Setting biaxial strain in the (001) plane so that TaNb3Co8 (P-4m2) has the wanted volume per atom

We look for the biaxial strain in the (001) plane that brings the volume per atom of TaNb3Co8 (P-4m2) to 11.748 Å³, within 0.020 Å³, calculating each setting with LDA in VASP 6.6.1. We can only run the calculations at -3, -2, -1 and 0 %.

The first run, at 0 %, gives 11.912 Å³.

The current value is too high. From physics, stretching a crystal usually gives it more volume. That points us to −1 %, and the run gives 11.792 Å³.

Right direction, but still short. Going on to −2 % gives 11.676 Å³.

No setting meets the tolerance. The target 11.748 Å³ falls between −2 % and −1 %, two neighbouring settings, and the closer of the two is −1 % at 11.792 Å³. Interpolating linearly between them gives about −1.4 %.